### Screening crystals of space group Amm2 for maximum zone-centre phonon frequency without LO shift

Calculations with MACE-MPA-0 in MACE determine the maximum zone-centre phonon frequency without LO shift of 11 crystals of space group Amm2, one at a time, until one comes to 247.9 cm⁻¹, within 30.0 cm⁻¹. Earlier calculations give the volume per atom for every candidate, as listed below.

| candidate | volume per atom (Å³) |
|---|---|
| ZrSiPb2O6 | 14.140 |
| PdWMoSi3 | 14.011 |
| KYHf2O6 | 14.041 |
| Ga2NiAg | 17.142 |
| ZrHf2TaO8 | 11.226 |
| Ga3Au | 18.850 |
| ScNb2VB4 | 11.078 |
| Zr2GeSnO8 | 11.545 |
| NiPt2Ge2 | 15.435 |
| BaSiO3 | 13.951 |
| Zn2Be | 12.369 |

Earlier data on crystals of space group Amm2 show that the maximum zone-centre phonon frequency without LO shift is mostly lower where the volume per atom is larger. This holds for crystals of space group Amm2 and directs the search.

A first calculation for Ga3Au yields 152.2 cm⁻¹.

The target lies above this value, so NiPt2Ge2, at a smaller volume per atom of 15.435 Å³, is calculated next: 229.7 cm⁻¹.

This crystal satisfies the target, and no further candidates are needed.